Dependence of the volume per atom of ZrHf5N6 (P-6m2) on the pressure

Calculations with SevenNet-0, performed in SevenNet 0.13.0, are used to find the pressure at which ZrHf5N6 (P-6m2) has a volume per atom of 11.78 Å³, allowing a deviation of 0.03 Å³. Calculations are available only at the settings 0, 4, 8 and 16 GPa.

At 8 GPa, the first calculation yields 11.46 Å³. At this stage the value was too low. It is known that pressure lowers the volume per atom. The search therefore turned to 4 GPa, and the result was 11.62 Å³.

From the last two runs, a linear estimate puts the target at roughly 0.0 GPa. At 0 GPa, the nearest setting available, the result is 11.79 Å³. That result is within the tolerance, and the search is complete after three runs.